## Finding the share of Se replaced by S that gives Ga2TeSe2 (I4_1md) a chosen Debye temperature

This search looks for the share of Se replaced by S that gives Ga2TeSe2 (I4_1md) a Debye temperature of 256.09 K, to within 2.00 K. Each run is a PET-MAD-S 1.6 calculation in UPET 0.3.1. Calculations are available only at 0, 25, 50, 75 and 100 %.

The first run is made at 25 %. The result is 219.11 K.

This lies below the target. To find the direction, a run at 0 % follows. It yields 209.92 K.

The step went the wrong way. At 50 %, on the other side, the value is 231.33 K.

The direction was right, but the step was too short. A run at 75 % follows. The result is 239.92 K.

The value moved toward the target but did not reach it. So 100 % is tried next. It gives 257.44 K.

The result lies within the tolerance. No further runs were needed.

Between the runs, an interpolation puts exactly 256.09 K at about 98.1 %.

The runs are collected in the table below. They are listed in the order in which they were carried out.

| share replaced (%) | elastic Debye temperature (K) |
|---|---|
| 25 | 219.11 |
| 0 | 209.92 |
| 50 | 231.33 |
| 75 | 239.92 |
| 100 | 257.44 |